Which of 10 crystals that contain indium has a minimum direct gap of 0.842 eV, within 0.100 eV? We calculate the minimum direct gap one candidate at a time with HSE06 in VASP 6.6.1. Structures used here come from earlier relaxations with LDA.

The following table gives the known mean atomic mass for all candidates.

| candidate | mean atomic mass (u) |
|---|---|
| Ga5InSbAs5 (P3m1) | 79.98 |
| ScZnInO4 (R3m) | 41.31 |
| GaIn3P4 (P-43m) | 67.26 |
| Al2Ga2InP5 (Imm2) | 46.31 |
| YScInN3 (P3m1) | 48.45 |
| YSc6InN8 (Pm) | 36.59 |
| Al5InSb6 (P31m) | 81.69 |
| InAs (zinc blende) | 94.87 |
| Ga5InN6 (P3m1) | 45.62 |
| ScInN2 (Cm) | 46.95 |

Among crystals that contain indium, a higher mean atomic mass has mostly gone with a smaller minimum direct gap in earlier results, and the search uses this as a guide. The calculation for ScZnInO4, the first candidate, yields a minimum direct gap of 3.630 eV. The result exceeds the target. We move to a higher mean atomic mass and take InAs (94.87 u), which yields 0.659 eV. The straight line through the last two results reaches the target at a mean atomic mass of about 91.57 u. Next is Al5InSb6, whose mean atomic mass of 81.69 u is nearest, and the result is 1.593 eV. The search ends without a match. From the results so far and the rule that guided the search, the wanted crystal should have a mean atomic mass between 81.69 u and 94.87 u, but none of the untried candidates lies in that range. The closest result was that of InAs, at 0.659 eV.